# Lattice parameter c of TaAgW3 (Cm) as a function of pressure

We determine, with SevenNet-l3i5 calculations in SevenNet, the pressure that brings the lattice parameter c of TaAgW3 (Cm) to 2.7827 Å within 0.0010 Å. Calculations are available only at 0, 2.5, 5 and 7.5 GPa.

The first run, at 7.5 GPa, gives 2.7576 Å. It is known that pressure usually shortens the lattice parameters. With the value so far too low, the search moves to 2.5 GPa, which yields 2.7742 Å. The last two runs, joined by a straight line, point to about -0.1 GPa. At 0 GPa, the nearest available setting, the result is 2.7828 Å. The result lies within the tolerance, so the search stops here.